### Finding a crystal with a given minimum direct gap among crystals of four elements

Among 13 crystals of four elements, I searched for one whose minimum direct gap is 1.04 eV to within 0.09 eV. Each candidate was calculated separately with PBE in GPAW.

For each candidate, the formation energy from earlier calculations is as follows.

```
candidate           formation energy (eV/atom)
CsCdIF2 (Pmmm)                         -1.9047
SiGe2SnO8 (Cmm2)                       -1.7797
TiSnPb2O6 (Pm)                         -1.8174
GaInBP3 (P3m1)                         -0.0295
SiGe2SnS5 (Cm)                         -0.2697
AgBiAsI (P3m1)                         -0.1391
BaPbAsBr (Pmm2)                        -0.8701
ZnHgC2O6 (R-3)                         -1.2015
AlIn2As2P (P3m1)                       -0.3154
MgCdSn2S4 (Amm2)                       -0.6202
In2Ag4BrCl5 (P3m1)                     -0.5520
AlGaAu2S4 (I-4)                        -0.4789
Sr2HfTiO6 (Fm-3m)                      -3.2009
```

For crystals of four elements, earlier results show that a higher formation energy mostly goes with a smaller minimum direct gap, and I choose the next candidate on that basis.

I started with SiGe2SnO8 and obtained 1.40 eV.

Since the value exceeds the target, I took ZnHgC2O6, whose formation energy is higher at -1.2015 eV/atom. The result was 2.50 eV.

The result for ZnHgC2O6 moved away from the target, against the rule of thumb, so formation energy alone does not settle the matter. I continued the search. To bring the value down, I picked GaInBP3, with a higher formation energy (-0.0295 eV/atom), and got 0.16 eV.

By a linear estimate from the last two results, the target corresponds to a formation energy near -0.4703 eV/atom. The closest candidate left is AlGaAu2S4, at -0.4789 eV/atom. It gave 0.32 eV.

The result is below the target. Next came BaPbAsBr, with a lower formation energy of -0.8701 eV/atom, which gave 1.03 eV.

For BaPbAsBr I obtained 1.03 eV, which meets the target. In total I needed five runs.